At which strain along a shortest lattice vector under uniaxial stress does Ga4TeSeS2 (single layer) reach a minimum direct gap of 2.442 eV, within 0.003 eV? We settle this with HSE06+D3(BJ) calculations done in VASP. We did not relax the structures with the same method. They had been relaxed with PBEsol before these calculations. The calculations can be done at -1.5, -0.75, 0, +0.75 and +1.5 % and at no other settings.

The first run, at −0.75 %, gives 2.387 eV.

That is too low, and one run does not tell us which way to go, so we made a second run at 0 %. It gives 2.414 eV.

Taking a straight line through the last two runs, we expect the target near +0.78 %. The run at +0.75 %, the nearest setting available, gives 2.435 eV.

The direction was right, but the step was too short. At +1.5 %, further along, the result is 2.451 eV.

We stopped here with no setting inside the tolerance. The results for +0.75 % and +1.5 %, two neighbouring settings, lie on either side of 2.442 eV. The closest is +0.75 % with 2.435 eV, and a straight line between the two points reaches the target near +1.08 %.